Using VASP with PBE, we search for the biaxial strain in the (0001) plane at which BiTe (R-3m) has an in-plane stress of -0.485 GPa, to within 0.050 GPa. Runs can be done at -1, -0.5, +0.5 and +1 %, but not at any setting in between or beyond.

Our starting point is -1 %, which gives -0.589 GPa.

The current result is too low. Given that more stretching needs more tensile stress, the setting +0.5 % is the sensible next step, and it yields 0.354 GPa.

The runs at -1 % and +0.5 % fall on either side of the target. A run at -0.5 %, in between, gives -0.333 GPa.

No setting hits the target. The target of -0.485 GPa lies between the results for -1 % and -0.5 %, which are neighbouring settings, but neither is close enough. The nearest is -1 % with -0.589 GPa. A straight line between the two results reaches the target at about -0.80 %.